The task is to find the pressure at which Sn2Pb2Se3S (I4/mmm) has a lattice parameter c of 12.0202 Å, within 0.0070 Å. I use r2SCAN calculations in the unnamed plane-wave code for it. I can run the calculations at 0, 0.5, 1, 1.5 and 2 GPa and at no other settings.

The first result, at 0 GPa, is 12.1247 Å. So far the value comes out too high. I choose 1 GPa next because pressure usually shortens the lattice parameters, and it gives 12.0516 Å. Drawing a straight line through the last two results, I expect the target near 1.43 GPa. I run the nearest available setting, 1.5 GPa, and get 12.0173 Å. That result is close enough to 12.0202 Å, and the search ends after three runs.

You can find every run from above in this table, kept in the order in which I made them.

| pressure (GPa) | c (Å) |
|---|---|
| 0 | 12.1247 |
| 1 | 12.0516 |
| 1.5 | 12.0173 |